# Targeting a specified bulk modulus in BAs (zinc blende) through control of share of B replaced by Al

The aim is to find the share of B replaced by Al at which the bulk modulus of BAs (zinc blende) reaches 79 GPa, within 3 GPa. This is determined by a series of PBE calculations in VASP. Within this study, a crystal can be evaluated at 0, 25, 50, 75 and 100 % only.

The first run, at 25 %, gives 105 GPa. As the result exceeds the target and its dependence on the setting is not yet known, a second point is taken at 0 %, which gives 132 GPa. The last two results, joined by a straight line, point to about 49 %. Calculation at the nearest available setting, 50 %, returns 89 GPa. The direction of the last step was correct, but its size was insufficient. At 75 %, further along, the result is 77 GPa. With this result inside the tolerance, the search is complete after four runs. Interpolating between the calculated points, the setting for exactly 79 GPa is estimated at about 70.8 %.